### Searching crystals of space group P-4m2 that contain selenium for a chosen band gap

Among 9 crystals of space group P-4m2 that contain selenium, which one has a band gap of 1.637 eV (within 0.070 eV)? We compute candidates singly with PBEsol in FLEUR. The calculations start from structures already relaxed with PBE.

The mean atomic mass is known beforehand for every candidate, as the table shows.

\begin{tabular}{lr}
\hline
candidate & mean atomic mass (u) \\
\hline
Hg2SeS & 128.1 \\
MgZnSe2 & 61.9 \\
La2MoSbSe2 & 108.9 \\
Be2SeS & 32.3 \\
Hg2TeSe & 151.9 \\
Zn2TeSe & 84.3 \\
ZnCdSe2 & 83.9 \\
Mg2TeSe & 63.8 \\
MgCu2Se2 & 61.9 \\
\hline
\end{tabular}

Among crystals of space group P-4m2 that contain selenium, a higher mean atomic mass mostly goes with a smaller band gap, according to earlier results. This guides our choice of candidates.

A first calculation for ZnCdSe2 yields 0.594 eV.

We need a lower mean atomic mass and take MgZnSe2, with 61.9 u. It returns 1.608 eV.

That matches the target 1.637 eV within the tolerance, and the search stops at this crystal after two runs.